The band gap of crystals of space group P2: looking for a match

Among 9 crystals of space group P2, the search is for a crystal with a band gap of 2.9 eV, allowing 0.1 eV. Each candidate's band gap is computed in turn with LDA in GPAW 26.7.0.

Earlier calculations provide the formation energy of each candidate, as listed below.

```
candidate	formation energy (eV/atom)
SiSnCO6	-1.88
GaSiGe2	0.18
SiSnPbO6	-1.69
Sc2TaNbO8	-3.54
WSiGeO6	-2.11
SiGe2Pb	0.30
TaVSi4	-0.54
SiGe2Sn	0.21
HfTi2VO8	-3.27
```

For crystals of space group P2, earlier work suggests a general tendency: where the formation energy is higher, the band gap is mostly smaller. The search makes use of this.

Beginning with TaVSi4, the band gap is found to be 0.0 eV.

The last result lies below the target, which points to a crystal with a lower formation energy. HfTi2VO8, at -3.27 eV/atom, produces 0.0 eV.

Since the value is too low, the next candidate should have a lower formation energy. Sc2TaNbO8, with -3.54 eV/atom, gives 3.8 eV.

After three runs, the search closes without a match. Taken together with the rule that guided it, the results point to a crystal whose formation energy lies between -3.54 eV/atom and -3.27 eV/atom, yet none of the remaining candidates falls in that range. The nearest result was that of Sc2TaNbO8, at 3.8 eV.